**Matching a target minimum direct gap within a set of crystals that contain nitrogen**

Calculations with PBE+D3, performed in ABINIT 10.8.3 for one candidate at a time, are used to find which of 8 crystals that contain nitrogen has a minimum direct gap of 4.27 eV to within 0.06 eV. The crystal structures used in these calculations had previously been relaxed with PBEsol.

The mean atomic mass of each candidate is already known and is listed below.

| candidate | structure | mean atomic mass (u) |
|---|---|---|
| ZnGeN2 | Pna2_1 | 42 |
| Ga2InN3 | I-4m2 | 49 |
| AlIn2N3 | P-3m1 | 50 |
| Si3N4 | I-43d | 20 |
| Sn3N4 | I-43d | 59 |
| Si2Ge3SnN8 | Pm | 36 |
| ZnGeN2 | P2_1/c | 42 |
| InAlN2 | Pmc2_1 | 42 |

For crystals that contain nitrogen, earlier results indicate that the minimum direct gap is mostly smaller where the mean atomic mass is higher. This trend is used to choose the next candidate.

Ga2InN3 is calculated first. Its minimum direct gap is 0.75 eV. This is too low, so a crystal with a lower mean atomic mass is taken next. The choice is Si3N4, with a mean atomic mass of 20 u, and it gives 4.29 eV. The search among the crystals is therefore complete, with this crystal meeting the target of 4.27 eV.